Finding the pressure that gives Ru (hcp) a chosen lattice parameter c

Which pressure gives Ru (hcp) a lattice parameter c of 4.244 Å? A result within 0.001 Å counts as a hit. Runs are made with PBEsol in VASP 6.6.1. Settings in between cannot be run. The allowed settings are 0, 2, 4 and 8 GPa.

The first run is at 0 GPa. It gives 4.250 Å.

The result so far is too high. We know that pressure usually shortens the lattice parameters. So the next run uses 2 GPa. It gives 4.243 Å.

This value is close enough to the target. No further runs are needed.